At which share of In replaced by Al does the Young's modulus of In8Sb7As (Fmm2) come to 65 GPa, within 2 GPa? We answer this with calculations using PET-OMAD-S in UPET. We restrict the calculations to the settings 25, 50, 87.5 and 100 %, since the setup admits no others.

We begin with a run at 87.5 %. It gives 71 GPa. The result exceeds the target. We test 25 % to learn which way the value moves and get 55 GPa. Drawing a straight line through the last two results, we expect the target at about 64 %. The run at 50 %, the nearest setting, yields 60 GPa. No setting meets the tolerance. The results for 50 % and 87.5 %, which are neighbours, bracket the target of 65 GPa. We report 50 %, with 60 GPa, as the closest, and linear interpolation places the target near 67 %.